**Finding a crystal with a chosen Debye temperature among crystals that contain vanadium**

We have 14 crystals that contain vanadium and want one with a Debye temperature of 177 K, give or take 20 K. The Debye temperature is calculated with PET-MAD-S 1.6, using UPET 0.3.1, for one crystal at a time.

The following table gives the volume per atom for each candidate, as obtained in earlier calculations.

| candidate | structure | volume per atom (Å³) |
|---|---|---|
| Mg4V2O9 | P-3c1 | 9.933 |
| TaNbVN3 | P-6 | 10.751 |
| VAu3 | P4/mmm | 16.601 |
| TaNbVC3 | Imm2 | 10.514 |
| TiVW2C2 | Pm | 12.056 |
| ZrVCN | P4/mmm | 11.000 |
| TiTaVSi6 | P2 | 13.514 |
| K6NbVSe8 | R3 | 31.879 |
| V4N | Pm-3m | 11.958 |
| VGaC2 | R3m | 12.007 |
| VPdPt | Pmmm | 14.238 |
| VC | rock salt | 8.898 |
| Ta2Nb5VN8 | P3m1 | 12.716 |
| NaLiV2O4 | P-3m1 | 8.773 |

We can use what is known about crystals that contain vanadium. In earlier results, those with a larger volume per atom mostly had a lower Debye temperature, and we choose the next candidate accordingly.

The first candidate is TaNbVC3, and its Debye temperature comes out as 610 K. The result is above the target, so the next candidate should have a larger volume per atom. We take VPdPt, whose volume per atom is 14.238 Å³, and get 352 K. Fitting a straight line through the last two points, we aim for a volume per atom of about 16.764 Å³. That leads us to VAu3 (16.601 Å³), which gives 191 K. That is within the tolerance, so this crystal is the one we wanted.